The question considered is which of 8 films with (111) faces that contain chlorine reaches an electron affinity of 3.499 eV, with a tolerance of 0.100 eV. The electron affinity is computed candidate by candidate, with r2SCAN in VASP. The mean nearest-neighbour distance of each candidate is known from earlier calculations and is listed below.

```
candidate      crystal structure                              film  mean nearest-neighbour distance (Å)
Rb2SnCl6(111)              Fm-3m                            11.7 Å                               2.6818
Si3Cl(111)                     –  9 Å, H-capped, Cl at the surface                               2.2059
BaCl2(111)              fluorite                             8.4 Å                               3.1489
Cs2SnCl6(111)              Fm-3m                            17.9 Å                               2.7239
Rb2TeCl6(111)              Fm-3m                            18.3 Å                               2.7707
Cs2TeCl6(111)              Fm-3m                             6.0 Å                               2.7896
CaCl2(111)              fluorite                             3.8 Å                               2.9431
Rb2PdCl6(111)              Fm-3m                             5.7 Å                               2.5666
```

For films with (111) faces that contain chlorine, earlier results indicate that mean nearest-neighbour distance and electron affinity mostly move in opposite directions. Candidates with a larger mean nearest-neighbour distance are therefore expected to have a smaller electron affinity.

Calculated first, Rb2PdCl6(111) has an electron affinity of 5.252 eV. As the result exceeds the target, the next candidate should have a larger mean nearest-neighbour distance. CaCl2(111), with 2.9431 Å, yields 2.007 eV. A linear estimate from the last two results places the target near a mean nearest-neighbour distance of 2.7700 Å. The closest remaining candidate is Rb2TeCl6(111), at 2.7707 Å, which yields 3.435 eV. This value lies within the tolerance, which identifies the crystal sought. The search stops after three runs.